**Selection of crystals of four elements by band gap on the k-point mesh**

This entry searches 11 crystals of four elements for a band gap on the k-point mesh of 1.65 eV, allowing a deviation of 0.10 eV. Each candidate is calculated separately with PBE+U in VASP 6.6.1. Gaps under 0.1 eV are given as zero. The mean atomic mass is already known for each candidate and is listed below:

```
candidate     structure  mean atomic mass (u)
BaEu2MoO6         Fm-3m                  63.3
Cr2In2Tl2O7       P-3m1                  65.7
VFeO2F4            P3_1                  26.8
Li2Ni2SbO6       C222_1                  31.7
Gd3Au6Si2Sn3       Pmmn                 147.6
CaNiSi2O6          C2/c                  25.1
K2NiC2O6           Fdd2                  23.4
Ca2CrCoO5            Cc                  30.1
Ca2V2O6F             P1                  27.0
NaMnNO4            Pnma                  22.3
Mn2FeP2O8        P2_1/c                  27.4
```

Earlier results for crystals of four elements show that those with a higher mean atomic mass mostly have a smaller band gap on the k-point mesh. This guides the choice of candidates. Mn2FeP2O8 is calculated first and gives 3.62 eV. Being too high, this result points to a crystal with a higher mean atomic mass. The choice falls on Cr2In2Tl2O7 (65.7 u), which yields 0.00 eV. Being too low, this result points to a crystal with a lower mean atomic mass. The choice falls on Li2Ni2SbO6 (31.7 u), which yields 0.68 eV. Since the value is too low, Ca2CrCoO5 is calculated next, its mean atomic mass (30.1 u) being lower. The result is 1.23 eV. The search is concluded with a negative result. According to the results so far and the rule applied, the mean atomic mass of the sought crystal ought to lie in the interval from 27.4 u to 30.1 u. Every untried candidate lies outside it. The closest value recorded is 1.23 eV, for Ca2CrCoO5.